We seek the share of N replaced by As at which BN (zinc blende) attains a volume per atom of 11.6 Å³ to within 0.4 Å³, determining it through vdW-DF3-opt2 calculations in Quantum ESPRESSO. It should be kept in mind that the available settings are limited to 0, 25, 50, 75 and 100 %.

The first run, at 25 %, gives 7.8 Å³.

This value is too low, and since a single run cannot show which direction to take, a second run is made at 75 %, giving 11.6 Å³. The result is therefore close enough to the target, and the search concluded after two runs.